## How share of Sb replaced by P controls the volume per atom of GaSb (zinc blende)

The task: find the share of Sb replaced by P at which the volume per atom of GaSb (zinc blende) comes to 25.553 Å³, within 0.500 Å³. The runs use PET-OMat-S in UPET 0.3.1. Each run must use one of the listed settings. These are 0, 25, 50, 75 and 100 %.

First try: 25 %. This gives 27.573 Å³.

Above target. To learn which way to move, a second run is made at 75 %. It gives 23.000 Å³.

The linear estimate from the last two runs is 47 %. Nearest to that is 50 %, which gives 25.244 Å³.

Close enough. The target of 25.553 Å³ is reached, and the search ends after three runs.